The aim is to find the share of Mn replaced by Ni that brings the density of states near the Fermi level of MnFe (CsCl type) to 1.39 states/eV per atom, within 0.01 states/eV per atom. We answer this with PBEsol in Quantum ESPRESSO. The available settings are limited to 0, 6.25, 12.5 and 25 %.

A first run at 25 % gives a value of 1.53 states/eV per atom. The result at the extreme setting exceeds the target, which leaves settings on a single side. Of these, 12.5 % is the next to run, and it returns 1.39 states/eV per atom. This value is within the tolerance, which ends the search.